### Target band gap among crystals of space group P6_3mc

r2SCAN calculations in the unnamed code, one candidate at a time, seek a band gap of 1.71 eV (within 0.20 eV) among 9 crystals of space group P6_3mc.

The volume per atom of each candidate is known from earlier calculations:

| candidate | volume per atom (Å³) |
|---|---|
| NaFeN | 12.4 |
| AlN | 10.4 |
| SnO | 21.6 |
| CdSe | 28.9 |
| ZnS | 19.6 |
| GaN | 11.4 |
| ZnO | 11.8 |
| BN | 5.9 |
| H4NF | 10.1 |

Among crystals of space group P6_3mc, those with a larger volume per atom have mostly had a smaller band gap in earlier results, and the choice of candidates follows this.

The search starts with H4NF, whose band gap comes out as 6.56 eV. This is too high, so a crystal with a larger volume per atom comes next: CdSe, with 28.9 Å³. It gives 1.07 eV. To bring the value up, SnO with a smaller volume per atom (21.6 Å³) is calculated next: 1.67 eV. The result is within the tolerance, and this crystal is the one sought.